# Share of Pd replaced by Ni needed to reach a target density in Pd2Ge (P-62m)

For Pd2Ge (P-62m), the question is which share of Pd replaced by Ni gives a density of 10.88 g/cm³, within 0.08 g/cm³. Calculations with SOGGA, run in VASP, are used to answer it. The runs were limited to 0, 33.3, 50, 83.3 and 100 %, and any answer has to be chosen from among these settings.

The first run, at 50 %, gives 10.06 g/cm³. This is too low, and with only one run it is not yet clear which way to go. A second run is therefore made at 0 %, giving 10.88 g/cm³. Since this lies within the tolerance, the search is finished.